This search covers 8 films with (100) faces and looks for an electron affinity of 3.9 eV within 0.1 eV, using r2SCAN+D4 as implemented in VASP for one candidate after another. Before these calculations, all structures had been relaxed with PBE. The following table collects the band gap of the candidates from earlier calculations.

| candidate | crystal structure | film | band gap (eV) |
|---|---|---|---|
| Al5As2P3(100) | – | 8 Å, As at the surface | 1.67 |
| LaCuSO(100) | P4/nmm | 8.0 Å | 1.88 |
| Zn4HgTeSe4(100) | Imm2 | 6.3 Å | 1.56 |
| MgO(100) | P4_2/mnm | 5.6 Å | 4.48 |
| Al5SbAsP3(100) | – | 8 Å, Sb at the surface | 1.52 |
| Li2SO4(100) | P2_1/c | 8.1 Å | 6.60 |
| Cd2HgTe3(100) | I-4m2 | 7.1 Å | 1.42 |
| CaMgH4(100) | P2_1/m | 11.5 Å | 3.06 |

A useful guide for films with (100) faces: in earlier results, a larger band gap mostly came with a smaller electron affinity. We choose candidates with this in mind. The first candidate is Li2SO4(100). Its electron affinity comes out as 1.0 eV. The result is below the target. We move to a smaller band gap and pick LaCuSO(100) (1.88 eV), which gives 2.2 eV. Below target, so we go to Cd2HgTe3(100), whose band gap is smaller at 1.42 eV. Result: 4.0 eV. This is close enough to the target of 3.9 eV, and the search ends with this crystal after three runs.